## Finding a crystal with a set formation energy among crystals that contain barium

Goal: find among 12 crystals that contain barium a crystal whose formation energy is -2.339 eV/atom, within 0.060 eV/atom. Each candidate was calculated separately with LDA in VASP 6.6.1. Earlier calculations had given the volume per atom for every candidate, as shown in the following table.

| candidate | volume per atom (Å³) |
|---|---|
| Ba2TiSi2O8 (P4bm) | 14.2 |
| Ba2IrO4 (I4/mmm) | 14.6 |
| Ba2TiSnO6 (P4mm) | 13.1 |
| BaSn3Pb2O9 (P4/mmm) | 13.4 |
| Ba2LaTaO6 (P4/mmm) | 16.0 |
| BaTaO3 (cubic perovskite) | 13.2 |
| Ba2HfTiO6 (P4mm) | 13.2 |
| Ba2HfTaO6 (Fm-3m) | 13.6 |
| Ba2ZrSnO6 (P4/mmm) | 14.1 |
| Ba2Pt3O8 (R-3m) | 15.2 |
| BaS (NiAs type) | 31.0 |
| BaSrZrTiO6 (F-43m) | 13.0 |

The choice followed earlier results for crystals that contain barium, in which a larger volume per atom was mostly accompanied by a higher formation energy.

First calculated was BaTaO3, with a formation energy of -3.303 eV/atom. The value was below the target. We moved to a larger volume per atom and took Ba2Pt3O8 (15.2 Å³), which gave -1.595 eV/atom. A straight line through the last two results put the target at a volume per atom of about 14.3 Å³. The nearest remaining candidate was Ba2TiSi2O8 (14.2 Å³), which gave -3.377 eV/atom. Too low. The next candidate, Ba2IrO4, had a larger volume per atom of 14.6 Å³ and came out at -2.323 eV/atom. This was the crystal we were looking for, so the search ended after four runs.